We want the share of Se replaced by S at which Cd4TeSe3 (Cm) has a lattice parameter a of 16.12 Å, to within 0.03 Å. The runs below use PBEsol in VASP. Keep in mind that the calculations are available at 0, 33.3, 66.7 and 100 % and at no other settings.

The first run, at 33.3 %, gives 16.02 Å.

Too low. One run is not enough to know which way to go, so the next run is at 100 %. It gives 15.66 Å.

Fitting a straight line to the last two runs gives about 15 %. The nearest available setting, 0 %, yields 16.18 Å.

No setting meets the tolerance. The target of 16.12 Å lies between the results for 0 % and 33.3 %, which are neighbours among the available settings, but neither is close enough. The closest is 0 %, at 16.18 Å. A straight line between the two results reaches the target at about 12 %.